The question is at which pressure the mean nearest-neighbour distance of PtRu (WC type) reaches 2.7019 Å, within 0.0010 Å. Calculations with r2SCAN in VASP 6.6.1 are used to answer it. Only the settings 0, 2, 4, 6 and 8 GPa were available for the calculations.

A first calculation was made at 0 GPa. It gave 2.7125 Å.

It is known that pressure usually brings the atoms closer together. As the present value is too high, the search moved to 2 GPa, which gave 2.7070 Å.

A linear estimate from the last two results places the target near 3.9 GPa. The run at 4 GPa, the closest setting available, gave 2.7017 Å.

The result agrees with the target of 2.7019 Å within the tolerance, so no further runs are needed. The search took three runs.